Using VASP 6.6.1 with PBE+D3(BJ), we search for the biaxial strain in the (0001) plane at which the density of NbWMo2S8 (P3m1) comes to 5.51 g/cm³ within 0.01 g/cm³. Runs can be carried out at -1, 0, +1 and +2 % but not in between or beyond these settings.

The first run, at 0 %, gives 5.70 g/cm³. So far the value is too high. Since stretching a crystal usually lowers its density, the next run moves to the side that this points to, with +1 %, and gives 5.61 g/cm³. A straight line through the last two runs reaches the target at about +2.1 %. The nearest available setting is +2 %, which gives 5.51 g/cm³. This is close enough to the target of 5.51 g/cm³, within the tolerance, and the search ends after three runs.